This section searches 15 crystals that contain carbon for a crystal with a density of 7.62 g/cm³, allowing a deviation of 0.30 g/cm³. Calculations with SevenNet-l3i5 in SevenNet 0.13.0 are carried out for one candidate after another.

Each candidate's mean atomic mass is known beforehand and appears in the following table.

| candidate | mean atomic mass (u) |
|---|---|
| VMo2C3 (P-6m2) | 46 |
| MoC (P6_3mc) | 54 |
| TiCrCN (R3m) | 31 |
| ZnCr4SiC2 (P-6m2) | 41 |
| Zr2CN (R-3m) | 52 |
| HfNbCN (P2_1/m) | 74 |
| Ge7C (Amm2) | 65 |
| ZnCr4SnC2 (P-6m2) | 52 |
| Ti3CrC2N2 (Cmmm) | 31 |
| HfNbCN (R3m) | 74 |
| Zr2TaC2N (P-3m1) | 67 |
| Hf2TaC3 (P-3m1) | 96 |
| Si3SnC2 (P321) | 38 |
| SiC5 (P3m1) | 15 |
| NbSi7C8 (P3m1) | 24 |

Among crystals that contain carbon, a higher mean atomic mass has mostly gone with a higher density in earlier results, and the search makes use of this.

1. The first calculation is made for TiCrCN and yields 5.54 g/cm³.
2. The result lies below the target, so the search turns to VMo2C3, whose mean atomic mass of 46 u is higher. Its calculated value is 7.66 g/cm³.

That result is within the tolerance, so this is the crystal that was sought.